## Choosing the biaxial strain in the (001) plane that gives GeO2 (rutile) a target minimum direct gap

Let us find the biaxial strain in the (001) plane at which GeO2 (rutile) reaches a minimum direct gap of 1.69 eV, to within 0.02 eV. We try settings one at a time, calculating each with VASP at the revTPSS level. Only the settings -2, -1, 0, +1 and +2 % are open to us, so we work with these.

We start at 0 %. The result is 1.87 eV. Too high so far. To see which way the value moves, we make a second run at −1 %, which gives 1.98 eV.

A straight line through the last two runs reaches the target at about +1.6 %. The nearest available setting is +2 %, and it gives 1.70 eV. The result falls within the tolerance, so the search is finished after three runs.